### Searching crystals of space group C2 for a wanted density

There are 9 crystals of space group C2 to choose from. We look for one with a density of 5.37 g/cm³, within 0.10 g/cm³. The density is calculated with PBEsol in VASP, one candidate at a time. The table below lists the candidates with their known mean atomic mass.

| candidate | mean atomic mass (u) |
|---|---|
| CsRbZrI3Br3 | 103 |
| Cu2SeO | 56 |
| ZrHfTi2O8 | 41 |
| GeSnTe2 | 112 |
| Si5C7 | 19 |
| Mg2GeSnAs2P2 | 56 |
| MgZn3Te2Se2 | 79 |
| Sc2In2P3F3 | 47 |
| Ga4Te3Se3 | 90 |

Among crystals of space group C2, a higher mean atomic mass mostly goes with a higher density. This is known from earlier results. It guides the choice of candidates.

We start with MgZn3Te2Se2. The result is 5.03 g/cm³. The result is below the target. The next candidate should have a higher mean atomic mass. We take Ga4Te3Se3, whose mean atomic mass is 90 u. It gives 5.38 g/cm³. This crystal meets the tolerance. The search ends after two runs.